The question here is which strain along [001] under uniaxial stress sets the volume per atom of HfWO4 (P4/mmm) to 10.21 Å³, within 0.01 Å³, and we answer it with PBEsol calculations in Quantum ESPRESSO. Calculations are possible at -1.5, -0.75, 0, +0.75 and +1.5 % and at no intermediate or further settings.

At 0 %, the first run yields 10.17 Å³.

So far the result is too low, and stretching a crystal usually gives it more volume. The search therefore continues with +0.75 % and obtains 10.21 Å³. The value falls within the tolerance, and the search concludes here.